Among 11 crystals that contain indium, I'm looking for one whose band gap comes to 3.1 eV, within 0.1 eV. Method: mBJ in VASP 6.6.1, one candidate per run. Before these calculations, the structures had been relaxed with PBEsol.

The mean atomic mass is already known for each candidate:

```
candidate   structure  mean atomic mass (u)
Al4GaInN6          Cm                 31.38
ScInCu2O4        C2/m                 43.86
ScAl2InO6          R3                 30.97
ScInO3            R32                 41.55
GaInHgTe4        Aem2                127.93
MgAlInO4          R3m                 32.87
Al3GaIn2N6         Cm                 38.70
InTl2I3          Cmmm                150.71
GaIn2BAs4         I-4                 76.23
AlInP2           P3m1                 50.94
GaIn2AsP2        Imm2                 72.71
```

The choice leans on earlier results for crystals that contain indium, where a higher mean atomic mass has mostly meant a smaller band gap.

AlInP2 goes first and comes out at 2.2 eV.

Too low. Going to a lower mean atomic mass, I picked ScAl2InO6 (30.97 u), which gives 5.4 eV.

A straight line through the last two results puts the target at a mean atomic mass of about 45.32 u. Among the remaining candidates, ScInCu2O4 comes nearest, at 43.86 u. It gives 1.5 eV.

The last two results, joined by a straight line, point to a mean atomic mass of about 38.57 u. Among the candidates left, Al3GaIn2N6 is nearest, with 38.70 u, and gives 2.6 eV.

That's too low, so next is a crystal with a lower mean atomic mass: Al4GaInN6, at 31.38 u. It gives 3.1 eV.

That is the one. Finished after five runs.